Our target is a lattice parameter c of 4.0742 Å for KLaZr2O6 (Pmm2), with a tolerance of 0.0050 Å. The setting we vary is the pressure, and each run uses PBEsol in GPAW 26.7.0. In this workflow the setting can take the values 0, 2, 4, 6 and 8 GPa and nothing in between.

A first run at 0 GPa yields 4.1222 Å. The next run uses 2 GPa. It was chosen because the value so far is too high and because pressure usually shortens the lattice parameters. The result is 4.0976 Å. Drawing a straight line through the last two results, we expect the target near 3.9 GPa. We run the closest available setting, 4 GPa, and get 4.0735 Å. The run at 4 GPa gives 4.0735 Å and so meets the target of 4.0742 Å. In total we needed three runs.